For BN (P6_3/mmc), we ask which strain along [11-20] under uniaxial stress gives a transverse strain of 0.15 %, with a tolerance of 0.02 %, and answer it with rev-vdW-DF2 runs in Quantum ESPRESSO. Runs can be performed at -2, -1, +1 and +2 %, but not at any intermediate setting.

At +1 %, the first result is −0.08 %. The result so far is too low. Since a crystal that is stretched in one direction usually shrinks across it, we move to −2 %, which gives 0.15 %. This lies within the tolerance, which completes the search.